Picking a crystal by formation energy among crystals of three elements

Using VASP with PBE+U, candidates from 10 crystals of three elements are calculated one by one until the formation energy matches −1.35 eV/atom within 0.08 eV/atom.

Below, the known mean atomic mass of each candidate is listed:

```
candidate   structure  mean atomic mass (u)
Sr2Fe2O5           Cc                    41
LiFe2O3           P-1                    28
Ca4Mn6O13        Fmm2                    30
NdEuC12         Fm-3m                    31
Li4VO4           Cmcm                    16
EuAl6Fe6         Immm                    50
CaNi2O3          Immm                    34
RbCo2O3          R-3m                    42
Gd2Fe12Si7        P-6                    56
NdGd2Al12        Immm                    52
```

Earlier results for crystals of three elements show that those with a higher mean atomic mass mostly have a higher formation energy, and this guides the choice.

1. Starting with EuAl6Fe6, the result is −0.27 eV/atom.
2. The result is too high, so the search moves to a lower mean atomic mass. For Sr2Fe2O5, with 41 u, the value is −2.42 eV/atom.
3. From a linear estimate based on the last two results, the target lies near a mean atomic mass of 45 u. We take RbCo2O3 (42 u) and get −1.33 eV/atom.

That is within the tolerance, so this crystal is the answer, found after three runs.